This search covers 13 crystals that contain germanium. It seeks a band gap of 2.31 eV (tolerance 0.10 eV) and calculates it with PBE+rVV10L in VASP for one candidate at a time.

Each candidate's mean atomic mass is known beforehand, as listed below.

```
candidate    structure  mean atomic mass (u)
Si3Ge4Sn         P-43m                    62
GeSb2Te2Se2        R3m                   104
ZnGeAs2          P-4m2                    72
Hf3GeO8           C2/m                    61
Co4Si3Ge            R3                    49
Ge2N2O          Cmc2_1                    38
LiPd2Ge        Heusler                    73
Ge2CO6              C2                    28
Ge4SnPb3         P-43m                   129
Si5GeN8            I-4                    23
Si3GeO8           C2/m                    24
Zr2SiGe         Pmn2_1                    71
Ge3N4            I-43d                    39
```

Among crystals that contain germanium, a higher mean atomic mass has mostly gone with a smaller band gap in earlier results, and the choice follows this.

GeSb2Te2Se2 is run first and yields 0.00 eV. The result falls short, so the search moves to a lower mean atomic mass: Hf3GeO8 (61 u) yields 2.32 eV. With this result the search is complete: this crystal meets 2.31 eV.